Using PBEsol in VASP, we search for the biaxial strain in the (100) plane at which the mean nearest-neighbour distance of Cu2GeTe3 (Imm2) lies within 0.0010 Å of 2.5431 Å. In this exercise the calculations can be carried out only at the settings -2, -1, 0, +1 and +2 %, so the answer must be chosen from among these values.

We begin at 0 % and obtain 2.5459 Å. At this stage the value is too high. It is known that stretching a crystal usually moves its atoms apart, and so the setting −1 % should bring the value closer to the target. The run gives 2.5391 Å. The settings −1 % and 0 % are neighbours among those available, and the target of 2.5431 Å lies between their results, yet neither result falls within the tolerance. The closer of the two is 0 %, with 2.5459 Å. A straight line drawn between the two results would reach the target at about −0.4 %.